## Locating a specified ionisation energy among sheets that contain molybdenum

For 15 sheets that contain molybdenum, the ionisation energy is calculated with rev-vdW-DF2 in VASP, candidate by candidate, until one reaches 5.49 eV within 0.09 eV. Values of the band gap, known from earlier calculations, are available for every candidate:

```
candidate,form,band gap (eV)
MoBr2O2,single layer,1.1
MoCl3,single layer,0.5
WMoTe2Se2,single layer,1.3
WMoS4,single layer,1.8
MoS2,single layer,1.8
MoTe2,"parallel, Te over Te",1.1
WMoTe4,3 layers,0.9
W2MoSe2S4,single layer,1.7
WMoBr4O4,single layer,1.0
Hg2MoO4,single layer,2.3
CdMoTeO6,single layer,3.2
MoSe2,"turned 180°, Se over Se",1.4
MoSiH4N2,single layer,1.8
WMoTeSe3,2 layers,0.9
WMoTe2S2,3 layers,1.0
```

The choice of candidate follows a trend from earlier results for sheets that contain molybdenum: where the band gap is larger, the ionisation energy is mostly higher as well. The first candidate is MoSiH4N2, with an ionisation energy of 6.50 eV. Too high. The next candidate, MoBr2O2, has a smaller band gap of 1.1 eV and gives 7.00 eV. The rule of thumb fails for MoBr2O2, whose result is further from the target. Other factors besides band gap play a part, and the search continues. Since the value is above the target, a crystal with a smaller band gap is chosen next. This is MoCl3, at 0.5 eV, and it gives 5.51 eV. That is within the tolerance, which ends the search with this crystal.